# Dependence of the uniaxial stress of WMoN2 (Imm2) on strain along [010] under uniaxial stress

For WMoN2 (Imm2), the strain along [010] under uniaxial stress is varied until the uniaxial stress is within 2.0 GPa of −10.9 GPa. All runs use MACE-MPA-0 in MACE. The data set contains runs at -2.4, -1.2, +1.2 and +2.4 % and at no other settings.

Starting value: 19.3 GPa at +2.4 %. Value so far: too high. Physically, more stretching needs more tensile stress. The search therefore moves to +1.2 %, with the result 9.8 GPa. From the last two points, a straight line predicts the target at about −1.4 %. Running at −1.2 %, the nearest available value, gives −10.1 GPa. This is within the tolerance, and the search ends.